Which share of Se replaced by Te gives Zn2Cd3Se2S3 (Cm) a density of 5.14 g/cm³, to a tolerance of 0.01 g/cm³? Runs with PET-OMAD-S in UPET 0.3.1 settle the question. Results can be obtained at 0, 25, 50, 75 and 100 % and at no other setting.

Starting at 0 %, one obtains 5.08 g/cm³.
The search began at the end of the range. That first value was too low. So the remaining settings all lie on one side. Next comes 50 %, which gives 5.21 g/cm³.
A straight line through the last two runs reaches the target at about 23 %. The nearest available setting, 25 %, gives 5.14 g/cm³.
The result meets the target within the tolerance, and the search stops here, after three runs.